The aim is a density of 4.102 g/cm³ for Si3Ge2Sn (Imm2), within 0.005 g/cm³, and the biaxial strain in the (001) plane needed for it is determined by calculation (PBE, VASP 6.6.1). Runs are possible at -1, -0.5, 0, +0.5 and +1 % and at no other settings.

A first run was made at +0.5 %, giving 4.024 g/cm³. The result so far is too low. Given that stretching a crystal usually lowers its density, the appropriate next setting is 0 %, and the value obtained with it is 4.049 g/cm³. Drawing a straight line through the last two results gives about -1.06 % for the target. At -1 %, the nearest setting available, 4.100 g/cm³ was found. This agrees with the target of 4.102 g/cm³ within the tolerance. The search is therefore completed, after three runs.